To find a crystal among 8 crystals of space group P-6 whose density of states near the Fermi level equals 0.784 states/eV per atom within 0.020 states/eV per atom, we calculated the density of states near the Fermi level candidate by candidate using LDA in VASP.

As a guide to the search, the table below lists the mean atomic mass of each candidate, which is already known.

| candidate | mean atomic mass (u) |
|---|---|
| Ta2RuN3 | 84 |
| HfTa2N3 | 97 |
| Nb3Co3Si2Ge | 65 |
| Ta3Co3Si2Ge | 94 |
| Ta2WN3 | 98 |
| Hf3Co3Si2Ge | 93 |
| Ti3Co3Si2Ge | 50 |
| Zr3Co3Si2Ge | 64 |

Earlier results for crystals of space group P-6 show that those with a higher mean atomic mass mostly have a lower density of states near the Fermi level, and this trend guided the choice among the candidates.

The initial calculation, for Hf3Co3Si2Ge, gives 0.665 states/eV per atom.

This is below the target, so we turned to a crystal with a lower mean atomic mass, namely Ta2RuN3 (84 u), which gives 0.622 states/eV per atom.

The value for Ta2RuN3 departs further from the target, against the expected trend, so the mean atomic mass evidently does not determine the outcome on its own. We nevertheless continued the search. As the value lies below the target, the search continued with Zr3Co3Si2Ge, which has a lower mean atomic mass of 64 u and gives 0.741 states/eV per atom.

As the value lies below the target, the search continued with Ti3Co3Si2Ge, which has a lower mean atomic mass of 50 u and gives 0.775 states/eV per atom.

The crystal thus meets the target of 0.784 states/eV per atom within the tolerance and is the one the search was aimed at.